Among 14 crystals that contain sulfur, which one reaches a degree of spin polarisation near the Fermi level of 100 %, within 3 %? Calculations with PBEsol in FLEUR MaX-R8.1 go through them one at a time. Here is the mean atomic mass of every candidate, which is known beforehand.

\begin{tabular}{lrr}
\hline
candidate & structure & mean atomic mass (u) \\
\hline
NbV2MoS6 & R3 & 48 \\
TlCo2S2 & I4/mmm & 77 \\
Eu3SO2 & P-3m1 & 87 \\
GdS & zinc blende & 95 \\
LaFeS3 & cubic perovskite & 58 \\
Sr2VReS6 & Fm-3m & 60 \\
EuS & rock salt & 92 \\
YFeS3 & cubic perovskite & 48 \\
Co3Ge2S2 & R-3m & 55 \\
Sm2TeS2 & P-3m1 & 98 \\
VMnCS & P3m1 & 37 \\
GdS & rock salt & 95 \\
Eu2TeS & P4/mmm & 116 \\
TbS & rock salt & 95 \\
\hline
\end{tabular}

Earlier results for crystals that contain sulfur show that those with a higher mean atomic mass mostly have a higher degree of spin polarisation near the Fermi level, which helps guide the choice.

First up is Eu3SO2, which gives 91 %.

Below target. Next is EuS, chosen for its higher mean atomic mass (92 u), and it gives 92 %.

Since the value falls short, we turn to Sm2TeS2, with a higher mean atomic mass of 98 u. The result is 98 %.

This crystal fits the target, and the search ends here.